Looking for the share of Ta replaced by V that gives Ta2O5 (Pmmn) a distance to the site's neighbours of 1.9516 Å (within 0.0010 Å). Using SevenNet-0 in SevenNet. The available settings are 0, 6.25, 12.5 and 25 %. Nothing in between can be run.

Initial setting 6.25 %. Got 1.9672 Å. Too high. One run does not show which way to go. Second run at 0 %: 2.0074 Å.

Wrong direction. Next: 12.5 %, on the other side. It gives 1.9545 Å. Good direction. Not enough. Tried 25 %: 1.9521 Å. The result is within the tolerance. The search is finished after four runs.